Screening crystals that contain lutetium for a wanted electronic permittivity

The question here is which of 15 crystals that contain lutetium has an electronic permittivity of 4.27, within 0.08. We calculate the electronic permittivity for one candidate at a time with PBEsol in VASP.

We start from the band gap of the candidates, which earlier calculations have already provided.

| candidate | band gap (eV) |
|---|---|
| LuBSe3 (R-3c) | 1.553 |
| LuYO3 (C2/m) | 4.108 |
| Lu2YScO6 (R3) | 4.070 |
| LuY2ScO6 (P-6m2) | 3.031 |
| LaLuV2O8 (I-4m2) | 2.890 |
| BaNa3LuSe4 (P-43m) | 2.283 |
| LuTa2AlO8 (Immm) | 2.472 |
| CsLuC2O6 (C2/c) | 4.298 |
| LuGaIn2O6 (P-6m2) | 1.449 |
| LuYO3 (P2_1/m) | 4.254 |
| LuNbO4 (I4_1/amd) | 4.027 |
| Ba2LuSbO6 (Fm-3m) | 3.486 |
| LuAlO3 (P6_3/mmc) | 3.388 |
| LuF3 (ReO3 type) | 6.096 |
| LuInO3 (R-3) | 2.613 |

Among crystals that contain lutetium, a larger band gap has mostly gone together with a lower electronic permittivity in earlier results, which helps guide the choice here.

The first candidate, LuInO3, gives 4.54.

That is too high. The next candidate, LaLuV2O8, has a larger band gap (2.890 eV) and gives 4.40.

Too high, so the next candidate should have a larger band gap. We take LuY2ScO6 (3.031 eV) and get 4.23.

So this crystal matches within the tolerance, and the search stops here.